It was to be determined which of 10 crystals of space group P-1 has a band gap of 2.781 eV within 0.100 eV. Candidates were calculated one after the other using ABINIT at the PBE level. The formation energy of each candidate is known from earlier calculations and is listed below.

| candidate | formation energy (eV/atom) |
|---|---|
| TiAl12WMo2 | -0.291 |
| Li2BiAsF12 | -2.257 |
| Cs2Na2SiO4 | -1.966 |
| ZrHfCoP | -0.949 |
| Rb4SnO4 | -1.432 |
| Cs2Li2SiO4 | -2.163 |
| ZrHf2TiO8 | -3.307 |
| K4SnO4 | -1.492 |
| Na4SnO4 | -1.521 |
| ZrHfTi2O8 | -3.197 |

For crystals of space group P-1, it was found earlier that the band gap is mostly smaller where the formation energy is higher. This trend is used in selecting candidates. The first candidate was TiAl12WMo2, for which a band gap of 0.000 eV was obtained. The value falls short of the target. Accordingly, Li2BiAsF12, whose formation energy is lower at -2.257 eV/atom, was calculated next and yielded 2.776 eV. The target of 2.781 eV is thus met within the tolerance, and the search is concluded after two runs.